Calculations with MACE-MPA-0 in MACE serve to establish the share of Ba replaced by Pb at which BaTiO3 (R3m) attains a volume per atom of 13.295 Å³, within 0.020 Å³. The available runs are restricted to the settings 0, 33.3, 66.7 and 100 %.

Starting at 66.7 %, the calculation returns 13.132 Å³. As the value is too low and its dependence on the setting is not yet known, the next run is placed at 100 %. It gives 13.022 Å³.

The last step moved away from the target, so the next run is at 0 %, on the other side. It gives 13.483 Å³. The last two results, joined by a straight line, reach the target at roughly 41 %. At 33.3 %, the nearest available setting, the result is 13.296 Å³. With this result the target of 13.295 Å³ is met within the tolerance, and the search ends.